This page records a search for the strain along [001] under uniaxial stress at which the birefringence of BeS (zinc blende) comes to -0.018, with a tolerance of 0.001. All runs use PBE in VASP. The runs are restricted to -3, -2, -1 and 0 %. No other settings can be used.

Starting at 0 %, the result is 0.000.
With the first run at the end of the available range and its result too high, the search can only move one way. Next is −2 %, which gives -0.018.
That is close enough to the target of -0.018, and the search stops after two runs.